## Screening crystals that contain selenium for a target band gap

Target: a band gap of 3.789 eV, within 0.100 eV. Candidates: 14 crystals that contain selenium. Method: TASK in VASP, one candidate per run. The structures come from an earlier relaxation with HSE06. The known mean atomic masses of the candidates are as follows.

```
candidate            mean atomic mass (u)
MgSnPbSe3 (P3m1)                    97.85
HfSe2 (Pca2_1)                     112.14
MgAl4As4Se (R3m)                    51.09
Ca6SeS5 (P-62m)                     39.98
ZnAlAsSe (R3m)                      61.56
Cd6SeS5 (P-62m)                     76.14
CuBSe2 (I-42d)                      58.07
Ca2Mg4Se3S3 (P2/c)                  42.54
Mg2CdSe3 (Cc)                       66.32
MnCd4Te4Se (R3m)                   109.39
GaCuSe2 (R-3m)                      72.80
InCoAgSe3 (Cm)                      86.42
CuBSeS (I2_12_12_1)                 46.35
Na3PSe4 (I-43m)                     51.98
```

For crystals that contain selenium, mean atomic mass and band gap mostly move in opposite directions in earlier results. A higher mean atomic mass therefore suggests a smaller band gap.

1. For Cd6SeS5, the first candidate, the band gap is 1.886 eV.
2. Since this is too low, a crystal with a lower mean atomic mass is taken next: Ca6SeS5, with a mean atomic mass of 39.98 u, which gives 3.942 eV.
3. The last two results suggest, by a linear estimate, a mean atomic mass of about 42.67 u. Ca2Mg4Se3S3 is closest among those left, at 42.54 u. It yields 3.747 eV.

The result is close enough to 3.789 eV, so this is the crystal looked for.